We are looking for a crystal among 11 crystals of space group P4/mmm whose elastic constant C11 is 264.3 GPa to within 10.0 GPa. The elastic constant C11 is calculated for one candidate after another, using MACE-MPA-0 in MACE.

The following table gives, for each candidate, the mean nearest-neighbour distance found in earlier calculations.

```
candidate  mean nearest-neighbour distance (Å)
ZnSiBi2                                 3.1407
Ti2FeSnC                                2.1870
La2CuSi                                 3.1817
KLaZr2O6                                2.2487
SrNbAl2O6                               1.9889
TiNbN2                                  2.1694
CdCoO2                                  2.2930
ZrHfSiC                                 2.5298
Co2AgMo                                 2.6231
MgSnTeS                                 2.9135
ScNi4N5                                 1.7960
```

A useful guide here comes from earlier results for crystals of space group P4/mmm. In these, a larger mean nearest-neighbour distance is mostly found together with a lower elastic constant C11, and we chose candidates accordingly.

The first candidate is MgSnTeS, and its elastic constant C11 comes out as 89.9 GPa. We need to bring the value up, so the next crystal should have a smaller mean nearest-neighbour distance. We pick CdCoO2 (2.2930 Å) and get 267.8 GPa. That matches the target of 264.3 GPa, and so this crystal is the one sought. The search took two runs in total.